A target transverse strain of -0.20 %, with a tolerance of 0.02 %, is set for TaNbN2 (Amm2). The required strain along [100] under uniaxial stress is located by calculations with PBE in VASP. Runs are possible only at the following settings: -1, -0.5, +0.5 and +1 %.

The search is started at -1 %, where 0.21 % is obtained. The value obtained so far is too high. Since a crystal that is stretched in one direction usually shrinks across it, -0.5 % was run next, and 0.10 % was obtained. From a straight line through the two most recent results, the target is expected near +0.86 %. At +1 %, the closest available setting, -0.20 % is obtained. This is within the tolerance, and the search ends after three runs.

A complete list of the runs, in the order in which they were carried out, is given below.

<table>
<tr><th>strain (%)</th><th>transverse strain (%)</th></tr>
<tr><td>-1</td><td>0.21</td></tr>
<tr><td>-0.5</td><td>0.10</td></tr>
<tr><td>1</td><td>-0.20</td></tr>
</table>